**Determination of the biaxial strain in the (0001) plane at which WTeS (R3m) attains a prescribed volume per atom**

It is asked at which biaxial strain in the (0001) plane the volume per atom of WTeS (R3m) reaches 20.43 Å³, within 0.02 Å³. The question is answered by calculations with PBE+D3(BJ) in VASP. The settings open to calculation are restricted to -0.5, 0, +0.5 and +1 %.

A value of 20.56 Å³ results from the first run, at 0 %.

Because the current result is too high and stretching a crystal usually gives it more volume, the search proceeds to −0.5 %. The value found there is 20.42 Å³.

With this result the target of 20.43 Å³ is reached within the tolerance, and the search is ended.